SevenNet-l3i5 calculations in SevenNet are run one candidate at a time to find which of 12 crystals of space group P-43m has a Debye temperature of 698 K, within 30 K.

The table lists the mean atomic mass of each candidate, which is already known.

```
candidate	mean atomic mass (u)
In4P3N	70.8
B4P3N	18.8
Ga4P3N	48.2
Mn8Ru4SiGe3	68.1
Zn3CdTe4	102.4
TiAl3N4	23.1
Be3CdTe4	81.2
Ga3InSb4	101.4
Al4P3N	26.9
Cd4TeSe3	101.8
Y4Ni3PtSb4	101.2
B4PN3	14.5
```

Among crystals of space group P-43m, a higher mean atomic mass has mostly gone with a lower Debye temperature in earlier results. The search uses this as a guide.

First, B4PN3 is calculated, giving 1308 K. Since the result is too high, In4P3N is chosen for its higher mean atomic mass (70.8 u). It gives 270 K. From a linear estimate through the last two results, the target lies near a mean atomic mass of 47.6 u. The closest remaining candidate is Ga4P3N, at 48.2 u, giving 340 K. Since the result is too low, B4P3N is chosen for its lower mean atomic mass (18.8 u). It gives 968 K. The last two results, joined by a straight line, suggest a mean atomic mass near 31.4 u. Next is Al4P3N (26.9 u), the closest remaining, with 484 K. Drawing a straight line through the last two results points to a mean atomic mass of about 23.3 u. TiAl3N4, with 23.1 u, is nearest among those left and gives 678 K. Here the result falls within the tolerance, identifying this crystal as the one looked for.